Finding the share of Ge replaced by C that gives SiGe (zinc blende) a target longitudinal speed of sound

For SiGe (zinc blende), find the share of Ge replaced by C that gives a longitudinal speed of sound of 12.3 km/s, to within 0.3 km/s. You compute each setting with PBE in Quantum ESPRESSO. For this task, you pick your runs from 0, 25, 75 and 100 % and from nothing else.

Run one uses 25 % and returns 6.8 km/s.

The result falls short of the target. A second run at 0 % shows the direction and gives 6.2 km/s.

The value moved away from the target. You switch to 100 % on the other side and get 12.1 km/s.

That meets the target within the tolerance. The search ends here, after three runs.

The table below lists every run described above, in the order in which they were made.

| share replaced (%) | longitudinal speed of sound (km/s) |
|---|---|
| 25 | 6.8 |
| 0 | 6.2 |
| 100 | 12.1 |